### Matching a required surface energy within films with (11-20) faces

Candidates are taken from 14 films with (11-20) faces and calculated one by one with MACE 0.3.16 at the MACE-MPA-0+D3(BJ) level, until one has a surface energy within 0.1 J/m² of 2.4 J/m².

The mean nearest-neighbour distance of each candidate is known from earlier calculations:

```
candidate          crystal structure    film  mean nearest-neighbour distance (Å)
MgAlInO4(11-20)                  R3m   8.2 Å                                1.922
Cd2TeSe(11-20)                   R3m   9.1 Å                                2.673
LaLuO3(11-20)                   P3m1   7.5 Å                                2.188
MgZnPI(11-20)                   P3m1   6.4 Å                                2.401
Rb2LiFeF6(11-20)               P-3m1  12.1 Å                                2.125
InN(11-20)                  wurtzite   7.1 Å                                2.128
Li2TaNbO6(11-20)                 R-3   7.7 Å                                1.936
Mg3ZnO4(11-20)                  R-3m   6.0 Å                                2.019
YScInN3(11-20)                  P3m1   6.6 Å                                2.153
Cd3Hg2SeS4(11-20)                R3m   6.4 Å                                2.526
InP(11-20)                  wurtzite   6.3 Å                                2.531
MgCdTe2(11-20)                  P3m1   7.0 Å                                2.769
TiSiC2(11-20)                   P3m1   8.1 Å                                1.856
Al2PN(11-20)                    P3m1   8.6 Å                                1.975
```

In earlier results for films with (11-20) faces, mean nearest-neighbour distance and surface energy mostly move in opposite directions: a larger mean nearest-neighbour distance means a lower surface energy. This informs which candidate is tried.

For MgZnPI(11-20), the first candidate, the calculation gives 0.5 J/m².

The result falls short of the target. The next choice, TiSiC2(11-20), has a smaller mean nearest-neighbour distance of 1.856 Å and gives 2.4 J/m².

The crystal sought has been found, after two runs.